The aim is to find the biaxial strain in the (001) plane at which YScIn2N4 (Pm) has a density of 6.73 g/cm³ to within 0.02 g/cm³. Each run is a PBEsol calculation in VASP. Calculations are available only at -1.5, 0, +1.5 and +3 %.

A first calculation at −1.5 % returns 7.03 g/cm³. The value so far is too high. Since stretching a crystal usually lowers its density, the next run uses 0 %, which gives 6.87 g/cm³. A linear estimate from the last two points gives about +1.3 %. The closest setting available, +1.5 %, gives 6.73 g/cm³. This meets the target within the tolerance, which ends the search.

All runs described above are listed below in the order they were made.

\begin{tabular}{lr}
\hline
strain (\%) & density (g/cm³) \\
\hline
-1.5 & 7.03 \\
0 & 6.87 \\
1.5 & 6.73 \\
\hline
\end{tabular}